It is to be determined at which biaxial strain in the (0001) plane the density of GaIn3TeSe3 (P3m1) is 5.586 g/cm³, with a tolerance of 0.020 g/cm³. PBE+D3(BJ) calculations in GPAW 26.7.0 are used for this. The runs are limited to -2.4, -1.2, 0, +1.2 and +2.4 %, and no other settings can be calculated.

A first run was made at 0 %, giving 5.499 g/cm³. The value obtained so far is too low. Since stretching a crystal usually lowers its density, the next run is made with −2.4 %, which gives 5.692 g/cm³. According to a straight line through the last two points, the target lies at about −1.1 %. A run at the nearest setting, −1.2 %, yielded 5.593 g/cm³. The tolerance is met, so the search is ended here.